### Finding the share of Li replaced by Ag at which LiF (rock salt) reaches a target mean nearest-neighbour distance

Target: a mean nearest-neighbour distance of 2.266 Å for LiF (rock salt), within 0.020 Å. Setting to vary: share of Li replaced by Ag. Each value is calculated with optB88-vdW in CP2K. Only 0, 25, 50 and 100 % can be used as settings.

The search begins at 50 %, where the value is 2.378 Å. The value is too high. We do not yet know the direction, so we try 100 %. This gives 2.490 Å. The value moved away from the target. So we go the other way, to 25 %. This gives 2.271 Å. The result lies within the tolerance, so the search is over.